# Finding a match for a given minimum direct gap in crystals of space group R3

Task: find which of 8 crystals of space group R3 has a minimum direct gap of 6.80 eV, within 0.20 eV. The minimum direct gap is calculated for one candidate at a time, with PBE0 in VASP 6.6.1. Before these calculations, the structures were relaxed with PBE.

The mean atomic mass of each candidate is already known:

| candidate | mean atomic mass (u) |
|---|---|
| Al5BN6 | 19.15 |
| Al3GaO6 | 24.67 |
| LiTi2SbS6 | 41.68 |
| KNaNb2O6 | 34.39 |
| ScAl3O6 | 22.19 |
| Al3GaSe6 | 62.45 |
| LuIn3O6 | 61.54 |
| Na3VH6O7 | 14.00 |

Earlier results on crystals of space group R3 are used here. In that group, the minimum direct gap is mostly smaller where the mean atomic mass is higher.

Start: KNaNb2O6, with a minimum direct gap of 6.22 eV.

Below target. Next candidate: ScAl3O6, whose mean atomic mass is lower at 22.19 u. Result: 7.84 eV.

A straight line through the last two results puts the target at a mean atomic mass of about 30.02 u. Of those left, Al3GaO6 comes nearest (24.67 u). It gives 7.19 eV.

Summary after three runs: the wanted crystal should have a mean atomic mass from 24.67 u to 34.39 u. This estimate comes from the results and the search rule. No remaining candidate fits the interval. The best result was 7.19 eV, for Al3GaO6.